Which of 8 films with (010) faces that contain oxygen has an electron affinity of 1.30 eV, within 0.10 eV? We calculate the electron affinity with HSE06@PBE in GPAW, one candidate at a time. The atomic positions and cell shapes were relaxed with r2SCAN first.

The table below lists the band gap for each candidate, taken from earlier calculations.

| candidate | crystal structure | film | band gap (eV) |
|---|---|---|---|
| AlAgO2(010) | Pna2_1 | 10.3 Å | 2.23 |
| GeSnO4(010) | Cmmm | 10.0 Å | 2.54 |
| Ca2PbO4(010) | Pbam | 4.9 Å | 3.14 |
| Na3BiO4(010) | P2/c | 13.4 Å | 2.55 |
| NaNO2(010) | Imm2 | 5.4 Å | 4.47 |
| HfO2(010) | P2_1/c | 5.2 Å | 3.46 |
| ZrO2(010) | P2_1/c | 7.8 Å | 3.56 |
| Na3PN2O6(010) | Imm2 | 5.2 Å | 4.37 |

For films with (010) faces that contain oxygen, a larger band gap mostly goes with a smaller electron affinity, according to earlier results. This helps us decide which candidate to try.

Our first run is for HfO2(010), which gives 1.63 eV.

We need a lower result, which points to a larger band gap. ZrO2(010), with 3.56 eV, gives 1.33 eV.

That is close enough to the target of 1.30 eV, so the search ends with this crystal after two runs.